Strain along [0001] under uniaxial stress required for a given volume per atom of LaAuGe (P6_3mc)

At which strain along [0001] under uniaxial stress does the volume per atom of LaAuGe (P6_3mc) come to 22.881 Å³, within 0.010 Å³? Calculations with PBEsol, performed in the unnamed plane-wave code, are used to answer this. Only the following settings can be evaluated: -0.8, 0, +0.8 and +1.6 %.

The first run, at 0 %, gives 22.967 Å³. With the result too high, the next setting is chosen on the side indicated by physics: stretching a crystal usually gives it more volume. The run at -0.8 % returns 22.880 Å³. This satisfies the tolerance, and the search is concluded.